## Selecting a crystal with a target defect formation energy from point defects in crystals that contain yttrium

We searched 12 point defects in crystals that contain yttrium for a crystal whose defect formation energy equals 14.290 eV to within 0.300 eV, calculating one candidate at a time with PET-OMat-S in UPET.

Earlier calculations had given the outward shift of the neighbours of every candidate. These values are collected in the following table.

| candidate | crystal structure | defect | mean outward shift of neighbours (Å) |
|---|---|---|---|
| YTiGe | P4/nmm | Y-on-Ti antisite, cell of 24 atoms | 0.11 |
| YSc2N3 | P4/mmm | N vacancy (next to 6 Sc), cell of 47 atoms | 0.10 |
| Y2ScAlN4 | R3m | N vacancy (site 1 of 8), cell of 47 atoms | 0.08 |
| Y3Sc5N8 | Pmm2 | N vacancy (site 4 of 6), cell of 31 atoms | 0.11 |
| YTaO4 | P2/c | Y vacancy, cell of 23 atoms | 0.16 |
| YScO3 | R3c | Y-on-Sc antisite, cell of 30 atoms | 0.10 |
| YAlO3 | R32 | Al vacancy, cell of 39 atoms | 0.28 |
| YNbB4 | Pmmm | Y-on-Nb antisite, cell of 24 atoms | 0.04 |
| YSc3AlN5 | Cm | Y-on-Sc antisite (site 1 of 3), cell of 30 atoms | 0.06 |
| YSc2AlN4 | P2 | Y vacancy (site 1 of 2), cell of 31 atoms | 0.10 |
| YHSe | P-6m2 | Y vacancy, cell of 23 atoms | 0.14 |
| YGa2N3 | P3m1 | Y vacancy, cell of 23 atoms | -0.03 |

Earlier results for point defects in crystals that contain yttrium had shown a tendency for those with a larger outward shift of the neighbours to have a higher defect formation energy as well, and the search made use of this.

The first candidate was the Y-on-Sc antisite in YSc3AlN5, for which the defect formation energy came out as 0.910 eV. The value was below the target. A crystal with a larger outward shift of the neighbours, the Y vacancy in YTaO4 at 0.16 Å, was calculated next and yielded 14.127 eV. This value agreed with the target of 14.290 eV within the tolerance, and the crystal was taken as the one sought.